**Crystals that contain thorium: screening for a target density of states near the Fermi level**

Among 11 crystals that contain thorium, a crystal with a density of states near the Fermi level of 0.405 states/eV per atom is sought, within a tolerance of 0.020 states/eV per atom. Each candidate is calculated in turn, with r2SCAN in the unnamed plane-wave code. The mean nearest-neighbour distance of each candidate is known from earlier calculations and is listed below.

| candidate | structure | mean nearest-neighbour distance (Å) |
|---|---|---|
| ThCu2Ge2 | P4/nmm | 2.5773 |
| ThNi2P2 | P4/nmm | 2.4540 |
| ThRhSi3 | I4mm | 2.5222 |
| ThPb2 | P4/nmm | 3.2438 |
| Th2AlAu3 | P-6m2 | 2.8824 |
| ThNi2Ge2 | P4/nmm | 2.5406 |
| ThP | CsCl type | 3.0810 |
| ThSbS | P4/nmm | 2.8985 |
| ThN | rock salt | 2.5848 |
| ThOs2B2 | Fddd | 2.2508 |
| Th2SiGe | Pmc2_1 | 2.9373 |

For crystals that contain thorium, previous results indicate that the density of states near the Fermi level is mostly higher when the mean nearest-neighbour distance is larger. This is used to order the candidates.

The first calculation, for ThOs2B2, yielded 0.281 states/eV per atom. The value lies below the target. The next calculation was for ThNi2P2, which has a larger mean nearest-neighbour distance (2.4540 Å), and the result was 0.418 states/eV per atom. This identifies the crystal in question, and no further candidates were examined.